## Reaching a target density in Zr3W3C5 (Cm) by adjusting the biaxial strain in the (001) plane

Which biaxial strain in the (001) plane gives Zr3W3C5 (Cm) a density of 10.40 g/cm³, within 0.03 g/cm³? Calculations with rev-vdW-DF2, carried out in CP2K, settle this. Runs can be carried out at -2, -1, 0, +1 and +2 %, and at no other setting.

The search begins at −1 %, which yields 10.82 g/cm³. The value so far is too high. It is known that stretching a crystal usually lowers its density. The next run therefore uses +1 %, which gives 10.54 g/cm³.

A linear estimate based on the two most recent runs gives about +2.0 %. The nearest setting available is +2 %, and the result there is 10.41 g/cm³. This lies within the tolerance of the target, and the search ends.